Which biaxial strain in the (001) plane gives HfTa2Nb4N7 (Cm) a density of 10.99 g/cm³, within 0.01 g/cm³, is the question here, and calculations with PBE in VASP 6.6.1 settle it. Only the settings -0.5, 0, +0.5 and +1 % enter the calculations, so the answer must come from among them.

Starting at 0 %, we find 10.93 g/cm³. The search now has a value that is too low. Because stretching a crystal usually lowers its density, it turns to -0.5 %, and this run produces 10.99 g/cm³. This is within the tolerance of the target value, so the search ends.